The task is to find the share of Nb replaced by Mo that brings the lattice parameter c of NbAs (I4_1md) to 11.615 Å, within 0.004 Å, with PET-MAD-S 1.6 calculations in UPET 0.3.1. No settings other than 0, 5.56, 10 and 25 % were accessible to the calculations.

At 5.56 %, the first run yields 11.678 Å. With the value too high and only one run so far, a second run at 0 % is needed. It yields 11.697 Å. A linear estimate from the last two runs puts the target near 24.0 %. The closest setting available is 25 %, which gives 11.615 Å. The result meets the target of 11.615 Å within the tolerance, so the search stops here.